# Finding the right strain along [100] under uniaxial stress for a chosen transverse strain in MnCuO2 (P-1)

At which strain along [100] under uniaxial stress does the transverse strain of MnCuO2 (P-1) reach 0.106 %, give or take 0.020 %? Calculations with PET-OMat-S in UPET 0.3.1 can answer that. Runs are possible at -1, -0.5, +0.5 and +1 %, and at no other settings.

The search opens at +0.5 %, with a result of -0.124 %.

The value so far is too low. Since a crystal that is stretched in one direction usually shrinks across it, the next setting to try is -1 %, which gives 0.217 %.

Drawing a straight line through the last two results puts the target near -0.51 %. We take -0.5 %, the closest setting on offer, and get 0.102 %.

That is within the tolerance, so the search ends here after three runs.